### Adjusting the pressure to bring BP (wurtzite) to a target density

Search for the pressure that brings the density of BP (wurtzite) to 3.144 g/cm³, within 0.008 g/cm³, using LDA calculations in Quantum ESPRESSO 7.5. Possible settings for the runs: 0, 2.5, 5, 7.5 and 10 GPa only.

Starting at 0 GPa gives 3.059 g/cm³. As the value is too low and pressure raises the density, the search moves to 5 GPa. This gives 3.143 g/cm³. Inside the tolerance, so search finished. Total: two runs.